For CoPd (R-3m), we look for the strain along [0001] under uniaxial stress at which the volume per atom comes to 12.732 Å³, within 0.010 Å³. Each run is a calculation with PBEsol in VASP 6.6.1. Calculations are available only at the following settings: -1, 0, +1 and +2 %.

We start at +1 % and obtain 12.801 Å³. The value so far is too high. Since stretching a crystal usually gives it more volume, the next setting should lie on the side this indicates, so we try 0 %. It gives 12.733 Å³. This is within the tolerance of the target, so the search ends here.